**Search among crystals that contain zinc for a target effective electron mass**

This section searches 11 crystals that contain zinc for an effective electron mass of 0.190 mₑ, within 0.009 mₑ. Each candidate is calculated in turn with LDA in ABINIT 10.8.3. Earlier calculations give the band gap for every candidate. They are listed below.

```
candidate,structure,band gap (eV)
MgZnSe2,R3m,1.567
ZnIn2Se4,I-4,0.849
ZnAl2Se4,I-4,2.208
MgZnSi2O6,R3,4.913
LiZnN,P-43m,1.051
ZnAlInSe4,I-4,1.405
Mg3ZnO4,P3m1,2.233
Mg3ZnSe4,P3m1,1.856
Zn2HgS3,P3m1,0.636
MgZnO2,R3m,1.792
MgZnTe2,R3m,1.308
```

Among crystals that contain zinc, a larger band gap mostly goes with a larger effective electron mass. The search uses this to pick candidates.

The first run is for Mg3ZnO4. It gives 0.315 mₑ. The value is above the target. The next candidate should have a smaller band gap. ZnIn2Se4 has 0.849 eV, and it gives 0.089 mₑ. A linear estimate from the last two results gives a band gap of about 1.468 eV. The closest remaining candidate is ZnAlInSe4, with 1.405 eV. Its result is 0.130 mₑ. The last two results define a straight line. It reaches the target at a band gap of about 2.219 eV. ZnAl2Se4 is nearest among those left, at 2.208 eV, and it gives 0.191 mₑ. The target of 0.190 mₑ is reached within the tolerance. This crystal is the answer, found after four runs.